We wish to determine the thickness of a hydrogen-capped film with (001) faces that brings the surface energy relative to the bulk and H2 of Ge (P4_32_12) to 0.485 J/m², to within 0.003 J/m². The calculations are made in GPAW with PBE. Only the settings 3.6, 5.3, 7.1 and 8.9 Å are available for the calculations.

The first run, at 5.3 Å, gives 0.458 J/m². Because the value is too low and one run gives no sense of direction, we make a second run, at 8.9 Å. This gives 0.486 J/m². The value agrees with the target of 0.485 J/m² within the tolerance, which concludes the search after two runs.